Among 11 crystals of space group P6_3mc, a crystal with a volume per atom of 19.93 Å³ (tolerance 0.60 Å³) is sought. Candidates are calculated one after the other with LAK using VASP. For each candidate, the mean atomic mass is available in advance, as shown below.

| candidate | mean atomic mass (u) |
|---|---|
| Ga4SbAs3 | 78.2 |
| CdS | 72.2 |
| KSnP | 62.9 |
| CuTeCN | 54.3 |
| LiBeSb | 45.9 |
| CsSnP | 94.2 |
| CuCSN | 30.4 |
| Ga4SbP3 | 61.7 |
| SnC | 65.4 |
| SiC | 20.0 |
| MgS | 28.2 |

Among crystals of space group P6_3mc, those with a higher mean atomic mass have mostly been found to have a larger volume per atom as well. The choice is guided accordingly.

Starting with KSnP, the result is 30.47 Å³. Too high a value calls for a lower mean atomic mass, and MgS, with 28.2 u, is calculated next, yielding 22.66 Å³. Since the result is too high, a lower mean atomic mass is required. The candidate SiC (20.0 u) gives 10.40 Å³. On the basis of the results obtained and the rule by which the search was guided, the wanted crystal is expected to have a mean atomic mass between 20.0 u and 28.2 u. No untried candidate falls within this range, and the search is therefore closed without a match. The closest result, 22.66 Å³, was obtained for MgS.